Exercise: choosing from crystals of space group P2/m by volume per atom

Using PBE in the unnamed code, we calculated the volume per atom of one candidate at a time, looking among 14 crystals of space group P2/m for a value of 9.490 Å³ within 0.900 Å³.

The known mean atomic mass of each candidate is given below.

<table>
<tr><th>candidate</th><th>mean atomic mass (u)</th></tr>
<tr><td>Hf4N</td><td>145.59</td></tr>
<tr><td>BaHgI4</td><td>140.92</td></tr>
<tr><td>SnH</td><td>59.86</td></tr>
<tr><td>C</td><td>12.01</td></tr>
<tr><td>Al</td><td>26.98</td></tr>
<tr><td>Ca2H5</td><td>12.17</td></tr>
<tr><td>TiAl5</td><td>30.46</td></tr>
<tr><td>SrMgTa3Sb</td><td>129.42</td></tr>
<tr><td>Zn4HO4</td><td>36.28</td></tr>
<tr><td>Te</td><td>127.60</td></tr>
<tr><td>GaBiSe4</td><td>99.10</td></tr>
<tr><td>Hf3SnSe8</td><td>107.16</td></tr>
<tr><td>Bi</td><td>208.98</td></tr>
<tr><td>Si2Te3</td><td>87.79</td></tr>
</table>

For crystals of space group P2/m, earlier results indicated that a higher mean atomic mass mostly went with a larger volume per atom. We used this to choose among the candidates. We began with Hf4N and obtained 18.661 Å³. Since the last result was too high, a candidate with a lower mean atomic mass was taken. For GaBiSe4 (99.10 u), 27.881 Å³ was obtained. Against expectation, GaBiSe4 took the result further from the target. This showed that more than mean atomic mass was involved, and the search continued. Being too high, the result led to the choice of C, a crystal with a lower mean atomic mass of 12.01 u, which yielded 9.429 Å³. This crystal fell within the tolerance, so the search was complete after three runs.